Among 11 crystals of three elements, we want one whose minimum direct gap comes to 4.42 eV, within 0.20 eV. Calculations run one candidate at a time with LDA in Quantum ESPRESSO 7.5. The crystal structures used here had been relaxed beforehand with PBEsol.

The following table gives the known mean atomic mass of each candidate.

```
candidate         mean atomic mass (u)
ZnCdSe2 (P3m1)                    83.9
AlGa2N3 (Immm)                    34.7
ScAlO3 (R3m)                      24.0
MgSiO3 (C2/c)                     20.1
ZrHfSe4 (P2_1/m)                  97.6
CsRbH2 (R-3m)                     55.1
InAlSb2 (R3m)                     96.3
Mg2PBr (P-6m2)                    39.9
LaSF (P4/nmm)                     63.3
Al2InN3 (Cc)                      35.1
KNbO3 (Amm2)                      36.0
```

In earlier results for crystals of three elements, the ones whose mean atomic mass is higher mostly have a minimum direct gap that is smaller, so the mean atomic mass is a useful guide here.

The first candidate is LaSF, and its minimum direct gap comes out as 1.25 eV.

Below the target. MgSiO3 has a lower mean atomic mass, 20.1 u, and gives 4.72 eV.

A straight line through the last two results puts the target at a mean atomic mass of about 23.8 u. Of the candidates left, ScAlO3 comes nearest (24.0 u), and it gives 4.39 eV.

That matches the target of 4.42 eV, and the search ends after three runs.